The task is to find the biaxial strain in the (10-10) plane at which the in-plane stress of Nb2AlN (P6_3/mmc) reaches -3.1 GPa, within 0.6 GPa, using MACE-MPA-0 calculations in MACE. Runs are possible at -2.4, -1.2, +1.2 and +2.4 % only, so the answer has to be one of these settings.

Starting at +1.2 %, the calculation gives 2.5 GPa. The value so far is too high. Since more stretching needs more tensile stress, the next setting is -2.4 %, which gives -6.2 GPa.

Drawing a straight line through the last two results puts the target at about -1.1 %. Of the available settings, -1.2 % is nearest, and it gives -2.8 GPa. With this value inside the tolerance, the search stops after three runs.